Goal: the pressure at which the minimum direct gap of MoH3F3 (R3m) reaches 5.133 eV, within 0.004 eV. Calculations with G0W0@PBE in VASP answer this. Relaxation of the structures was done earlier, with HSE06+D3. The available settings are limited to 0, 4, 8 and 12 GPa.

At 0 GPa, the first run gives 5.073 eV.

Result of the first run: too low, at the end of the range of settings. The search therefore continues on the one remaining side, with 4 GPa, which gives 5.099 eV.

The last two runs, joined by a straight line, point to about 9.2 GPa. The nearest setting available is 8 GPa, which gives 5.133 eV.

The target, 5.133 eV, is met within tolerance. Search complete.